The aim was a minimum direct gap of 1.974 eV for Ba2SrTi3O9 (P4mm), to within 0.030 eV, by adjusting the biaxial strain in the (001) plane. The calculations used AM05 in SIESTA 5.4.2. The geometries used here come from an earlier relaxation with PBEsol. Runs are possible at -2.4, -1.2, 0, +1.2 and +2.4 % and at no other settings.

At 0 %, the calculation gives 2.235 eV. Too high, but with only one run the direction is unknown. A run at -1.2 % gave 2.379 eV. A straight line through the last two runs reaches the target at about +2.2 %. The nearest available setting is +2.4 %, which gave 1.971 eV. This meets the target within the tolerance. The search is complete after three runs.